Take 13 crystals that contain palladium. We look for a shear modulus of 56.6 GPa, with a tolerance of 2.0 GPa. We calculate one crystal after another with SevenNet-l3i5 in SevenNet.

First, the known values. Earlier calculations give each candidate's formation energy, as listed here.

```json
[
  {"candidate": "CoPd3", "structure": "Cu3Au type", "formation energy (eV/atom)": 0.04},
  {"candidate": "CaZrPd2Sn2", "structure": "R3m", "formation energy (eV/atom)": -0.77},
  {"candidate": "PdIr3Si3Ge", "structure": "Pm", "formation energy (eV/atom)": -0.58},
  {"candidate": "PdPtTe4", "structure": "P2_1/c", "formation energy (eV/atom)": -0.31},
  {"candidate": "Ni3Pd", "structure": "P6_3/mmc", "formation energy (eV/atom)": 0.00},
  {"candidate": "Cr6PdRuN2", "structure": "P4/mmm", "formation energy (eV/atom)": -0.28},
  {"candidate": "TaPd3Rh5", "structure": "Imm2", "formation energy (eV/atom)": -0.24},
  {"candidate": "CoNi3PdPt3", "structure": "P-4m2", "formation energy (eV/atom)": -0.09},
  {"candidate": "PdRuSi2", "structure": "P2_1", "formation energy (eV/atom)": -0.55},
  {"candidate": "In2NiPdSn4", "structure": "P-3m1", "formation energy (eV/atom)": -0.21},
  {"candidate": "Fe3Pd2", "structure": "P4/mmm", "formation energy (eV/atom)": -0.11},
  {"candidate": "Fe7Pd6Pt", "structure": "P4/mmm", "formation energy (eV/atom)": -0.13},
  {"candidate": "Ni2Pd", "structure": "Immm", "formation energy (eV/atom)": 0.03}
]
```

Here is a rule of thumb for crystals that contain palladium. When the formation energy is higher, the shear modulus is mostly higher, too. Earlier results support this, and we use it to choose. We start with PdRuSi2. The result is 44.4 GPa. We fell short. So we pick PdPtTe4, which has a higher formation energy of -0.31 eV/atom. The result is 14.4 GPa. The rule of thumb fails for PdPtTe4. Its result is further from the target. The formation energy is only part of the picture. We fell short. So we pick CoPd3, which has a higher formation energy of 0.04 eV/atom. The result is 68.2 GPa. Draw a straight line through the last two results. It puts the target at a formation energy of about -0.04 eV/atom. Of the crystals left, Ni3Pd comes nearest, at 0.00 eV/atom. It gives 49.2 GPa. That is too low. So we want a crystal whose formation energy is higher. We take Ni2Pd, with a formation energy of 0.03 eV/atom. It gives 56.3 GPa. This is close enough to 56.6 GPa. So this crystal is the one we wanted.